Which of 13 crystals that contain nitrogen has a band gap of 1.272 eV, within 0.050 eV? You calculate the band gap for one candidate at a time with RPBE+D3 in GPAW. The table below lists the volume per atom of each candidate, taken from earlier calculations.

| candidate | structure | volume per atom (Å³) |
|---|---|---|
| Al2PN | P3m1 | 15.2 |
| Li3N | P6_3/mmc | 8.4 |
| Ga4As3N | P-43m | 20.2 |
| AlBPN | P-6m2 | 14.5 |
| B4PN3 | P-6m2 | 10.9 |
| GaIn2N3 | P-3m1 | 11.8 |
| B4SbN3 | P-6m2 | 13.2 |
| B4AsN3 | P-6m2 | 11.7 |
| GaN | zinc blende | 12.1 |
| AlGa2SbAs2N2 | P3m1 | 18.0 |
| AlGa2InAs2N2 | P3m1 | 18.3 |
| AlGa2BAs2N2 | P3m1 | 15.0 |
| GaBPN | P-6m2 | 15.5 |

Past results for crystals that contain nitrogen guide the search. In these crystals a larger volume per atom mostly means a smaller band gap. AlGa2BAs2N2 comes first, with a band gap of 0.000 eV. Since the value falls short of the target, Li3N comes next, with a smaller volume per atom of 8.4 Å³. It gives 1.301 eV. The value is close enough to 1.272 eV, so this crystal is the answer.